Target: a volume per atom of 25.6 Å³, within 0.6 Å³. Candidates: 11 crystals of space group R3m. Method: PBE in VASP, one crystal per run.

For each candidate the mean atomic mass is known in advance. The values are as follows.

\begin{tabular}{lr}
\hline
candidate & mean atomic mass (u) \\
\hline
Ta4Ge3 & 134.5 \\
Al8AsP7 & 31.7 \\
AlAuAsBr & 94.7 \\
Zn5Te2Se2S & 77.2 \\
VTlC2 & 69.8 \\
KLuTeS & 93.4 \\
Ga4As3P & 66.8 \\
Ga4AsP2N & 53.7 \\
Al3GaInN5 & 33.6 \\
In2B2SbAsN2 & 59.5 \\
In5SbAs4 & 99.6 \\
\hline
\end{tabular}

We rely on a trend seen earlier for crystals of space group R3m: where the mean atomic mass is higher, the volume per atom is mostly larger as well. This helps decide which candidate comes next.

We start with AlAuAsBr. It gives 26.8 Å³. That is above the target, so the next candidate should have a lower mean atomic mass: KLuTeS, whose mean atomic mass is 93.4 u. It gives 29.6 Å³. KLuTeS went the wrong way, contrary to the rule of thumb. Clearly the mean atomic mass does not decide everything here, and we carry on. Since the value is too high, the next choice is Zn5Te2Se2S, whose mean atomic mass of 77.2 u is lower. It yields 25.2 Å³. This crystal falls within the tolerance of the target, so the search ends with it.